**Finding a suitable effective hole mass among crystals that contain bromine**

We ask which of 9 crystals that contain bromine has an effective hole mass of 1.14 mₑ, within 0.05 mₑ. The effective hole mass is calculated with WC in SIESTA 5.4.2, one candidate at a time. Each candidate's minimum direct gap is known from earlier calculations. These values are shown below.

<table>
<tr><th>candidate</th><th>minimum direct gap (eV)</th></tr>
<tr><td>CsPbBr2Cl (P4/mmm)</td><td>1.5</td></tr>
<tr><td>Na3I2Br (P-3m1)</td><td>3.5</td></tr>
<tr><td>Sr2Br2O (Cmmm)</td><td>3.5</td></tr>
<tr><td>Cs2BrF (Heusler)</td><td>4.9</td></tr>
<tr><td>InTl2Br3 (Cmmm)</td><td>1.2</td></tr>
<tr><td>Cs2GeSnBr6 (P4/m)</td><td>0.4</td></tr>
<tr><td>Sr2AsBr (R-3m)</td><td>1.4</td></tr>
<tr><td>BaBrF (P4/nmm)</td><td>5.1</td></tr>
<tr><td>MgPb2Br6 (P-3m1)</td><td>2.9</td></tr>
</table>

The choice of candidates is guided by earlier results for crystals that contain bromine, in which a larger minimum direct gap usually came with a larger effective hole mass.

We begin with Cs2BrF, for which the calculation gives 2.20 mₑ.

As the value is too high, the next candidate should have a smaller minimum direct gap. For CsPbBr2Cl, with 1.5 eV, the calculation gives 0.15 mₑ.

A linear estimate from the last two results suggests a minimum direct gap near 3.1 eV. The closest remaining candidate is MgPb2Br6, with 2.9 eV, which yields 1.36 mₑ.

The search can be summarised briefly. Its guiding rule and the values found so far indicate a minimum direct gap between 1.5 eV and 2.9 eV for the wanted crystal. No candidate left to try has a value in that window, and so the search concludes without a result. Across the three runs, the value nearest the mark was 1.36 mₑ, obtained for MgPb2Br6.